The mean nearest-neighbour distance of Si3Ge3As2P4 (single layer) should come to 2.3269 Å, within 0.0020 Å. The biaxial strain in its plane that achieves this is sought with PET-OMat-S+D3(BJ) in UPET. At 0, +1, +2 and +4 % a run is possible, and at no other setting.

Starting at 0 % yields 2.3181 Å. Current value: too low. It is known that stretching a crystal usually moves its atoms apart. Accordingly, +1 % comes next and gives 2.3265 Å. Close enough to 2.3269 Å. The search stops after two runs.